Task: find which of 16 films with (001) faces that contain cobalt has a density of states near the Fermi level of 1.110 states/eV per atom, within 0.040 states/eV per atom. The density of states near the Fermi level is calculated for one candidate at a time, with PBEsol in VASP. From earlier calculations, the mean nearest-neighbour distance of every candidate is known. It is listed below.

| candidate | crystal structure | film | mean nearest-neighbour distance (Å) |
|---|---|---|---|
| FeCo3(001) | P2/m | 8.1 Å | 2.4284 |
| CoNiB2(001) | P2_1/m | 10.7 Å | 1.9190 |
| Fe3CoB4(001) | – | 8 Å, Co at the surface | 1.8994 |
| CoRuSiGe(001) | P2_1 | 9.4 Å | 2.3390 |
| AlCo(001) | P2_13 | 11.4 Å | 2.3603 |
| CoIr2(001) | C2/c | 8.6 Å | 2.5700 |
| CoNiSiGe(001) | P2_1/m | 5.8 Å | 2.2787 |
| CoRuSi2(001) | – | 9 Å, Ru at the surface | 2.3253 |
| Co2PdIr(001) | – | 9 Å, Ir at the surface | 2.4530 |
| Fe2CoPt(001) | Cmcm | 8.1 Å | 2.4379 |
| Co2P(001) | Pnma | 13.1 Å | 2.1684 |
| Fe2Co(001) | Fmmm | 5.9 Å | 2.3911 |
| Co4Rh3Ru2(001) | – | 12 Å, Ru at the surface | 2.4962 |
| Al5Co(001) | P2/m | 6.5 Å | 2.6029 |
| Al4Co3(001) | C2/m | 13.5 Å | 2.3636 |
| CoReSi2(001) | P2_1 | 9.3 Å | 2.3405 |

Earlier results on films with (001) faces that contain cobalt are used here. In that group, the density of states near the Fermi level is mostly higher where the mean nearest-neighbour distance is larger. The first run is on CoRuSiGe(001). It gives 0.783 states/eV per atom. The result is below target. We move to a larger mean nearest-neighbour distance and pick Co4Rh3Ru2(001) (2.4962 Å). Result: 1.463 states/eV per atom. By a straight line through the last two results, the target lies near 2.4146 Å in mean nearest-neighbour distance. FeCo3(001) is closest at 2.4284 Å. It gives 1.090 states/eV per atom. This is the crystal that was looked for. The search ends after three runs.